# Picking one of the crystals that contain titanium by its transverse speed of sound

The goal is a transverse speed of sound of 2.39 km/s, within 0.10 km/s. The candidates are 13 crystals that contain titanium. We compute them one by one using SevenNet-0 in SevenNet.

First, the known values. Earlier calculations give each candidate's volume per atom, as listed here.

```
candidate             volume per atom (Å³)
Ti2Ta2NbIr5 (P4/mmm)                15.796
TiCrC (P3m1)                        11.513
Hf2TiC2O (I4/mmm)                   11.594
ZrTiVN3 (I4mm)                      10.388
TiMoN2 (R-3m)                        9.598
TiNb3Ru4 (P4/mmm)                   15.800
TiTa2N3 (Amm2)                      10.669
ZrTi2NbN4 (P4/mmm)                  10.765
K2TiF6 (P-3m1)                      15.612
HfTi2WO8 (C2/m)                     11.687
Ba2TiRuO6 (Fm-3m)                   13.241
HfTi4N4 (I4/m)                      11.070
Hf4TiCN4 (R3m)                      11.401
```

For crystals that contain titanium, a larger volume per atom mostly goes with a lower transverse speed of sound. That is what earlier results show. So it guides which candidate we pick. We start with HfTi4N4. The result is 4.02 km/s. Above target. We go to K2TiF6, with its larger volume per atom of 15.612 Å³, and get 1.77 km/s. Below target. We go to Ba2TiRuO6, with its smaller volume per atom of 13.241 Å³, and get 3.33 km/s. Here is where the search ends. The results so far, together with the rule we searched by, put the wanted crystal at a volume per atom between 13.241 Å³ and 15.612 Å³. None of the untried candidates falls in that window. The closest we got was K2TiF6, at 1.77 km/s. That took three runs in total.